### Finding the biaxial strain in the (001) plane that gives Cd2SeS (P-4m2) the wanted minimum direct gap

Using GPAW with r2SCAN, I searched for the biaxial strain in the (001) plane at which the minimum direct gap of Cd2SeS (P-4m2) comes to 1.21 eV, within 0.01 eV. The geometries used here were relaxed with PBEsol first. For this check, the available settings are 0, +1.5, +3 and +4.5 %, so the answer has to come from one of those.

Starting point 0 %, result 1.25 eV. First run: an extreme setting, and the value is too high. There is nothing further out in that direction, so the search moves the other way. +1.5 % gives 1.21 eV. That meets the target of 1.21 eV within the tolerance. The search is finished.